In this exercise we look among 14 crystals that contain oxygen for one with a refractive index of 2.072, within 0.030. The refractive index is calculated for one candidate at a time with r2SCAN+D3(BJ)-ATM in the unnamed code. For every candidate the band gap is known from earlier calculations, and the table below summarises these values.

| candidate | structure | band gap (eV) |
|---|---|---|
| K3TaO8 | I-42m | 3.980 |
| NaYO2 | R-3m | 5.154 |
| SrTiO3 | P4mm | 2.286 |
| BaTiO3 | R3m | 2.804 |
| Ca2H3NO6 | P-62m | 3.352 |
| AlGaI6O18 | P3 | 3.968 |
| TaAgO3 | R-3c | 2.298 |
| KTaO3 | cubic perovskite | 2.638 |
| SrTiO3 | R-3 | 4.144 |
| Nb2O5 | C2/m | 2.722 |
| CsTaO3 | cubic perovskite | 2.271 |
| Mg4SiSnO8 | F-43m | 4.014 |
| HfZn2SnO6 | R3 | 3.110 |
| YAgO2 | R-3m | 2.878 |

Since earlier results for crystals that contain oxygen show that those with a larger band gap mostly have a lower refractive index, we let the band gap guide our choice.

The first candidate is SrTiO3 (P4mm), and the calculation gives 2.357. Too high. A crystal with a larger band gap should bring us closer, so we try HfZn2SnO6 with 3.110 eV, which gives 2.073. The search among the crystals is complete, since this one meets the target of 2.072.